I searched for the biaxial strain in the (001) plane that gave Si2GeSnO8 (Cmmm) a density of 5.571 g/cm³ within 0.010 g/cm³, calculating each setting with MACE-MPA-0 in MACE 0.3.16. The calculations could only be run at -1.6, -0.8, 0, +0.8 and +1.6 %.

The starting point was -0.8 %, and the run there gave 5.507 g/cm³. Since stretching a crystal usually lowers its density and the current value was too low, the next run went to -1.6 %. That run gave 5.566 g/cm³. With that run inside the tolerance, the search was complete after two runs.